The question is which of the 15 vanadium-doped crystals reaches a maximum gap near the Fermi level of 3.0 eV within 0.1 eV. Each candidate gets its own calculation with r2SCAN in VASP.

The table below gives the distance to the site's neighbours of each candidate, taken from earlier calculations.

```
candidate,crystal structure,defect,mean distance to neighbours (Å)
W3MoO12,Pmm2,"V-doped, cell of 32 atoms",1.8216
TiGeO4,I4_1/a,"V-doped, cell of 24 atoms",2.0811
NbPO5,P4/nmm,"V-doped, cell of 28 atoms",1.8359
GeSn3O8,Cmmm,"V-doped, cell of 24 atoms",1.9566
Zr2HfTiO8,I-4,"V-doped, cell of 48 atoms",1.8260
ZnCd3Se4,P-43m,"V-doped, cell of 32 atoms",2.5162
GaCuSe2,I-42d,"V-doped, cell of 32 atoms",2.4426
ZrSiC2,P3m1,"V-doped, cell of 32 atoms",2.0018
TiSiO4,F-43m,"V-doped, cell of 24 atoms",1.7557
TaNbO5,Immm,"V-doped, cell of 28 atoms",1.9377
HfSn3O8,Pmmm,"V-doped, cell of 24 atoms",1.9703
ZnSnO3,R3c,"V-doped, cell of 40 atoms",1.9738
Ge2SiN4,I-42d,"V-doped, cell of 28 atoms",1.8638
Hf2SiSnO8,I-4m2,"V-doped, cell of 24 atoms",1.9230
BPO4,I-4,"V-doped, cell of 30 atoms",1.7059
```

Earlier results for vanadium-doped crystals show that a larger distance to the site's neighbours mostly goes with a smaller maximum gap near the Fermi level. This guides the choice among the candidates.

The first candidate is V-doped ZnSnO3. Its maximum gap near the Fermi level comes out at 1.7 eV.

The result is below the target, so a crystal with a smaller distance to the site's neighbours comes next. This is V-doped BPO4, with 1.7059 Å. Its result is 3.8 eV.

The linear estimate from the last two results is a distance to the site's neighbours of about 1.8080 Å. Among the remaining candidates, V-doped W3MoO12 is nearest, with 1.8216 Å. The result is 0.7 eV.

Joining the last two results with a straight line gives a target distance to the site's neighbours of about 1.7358 Å. Next is V-doped TiSiO4, the closest left at 1.7557 Å. It gives 3.0 eV.

V-doped TiSiO4 meets the target with 3.0 eV. That took four runs.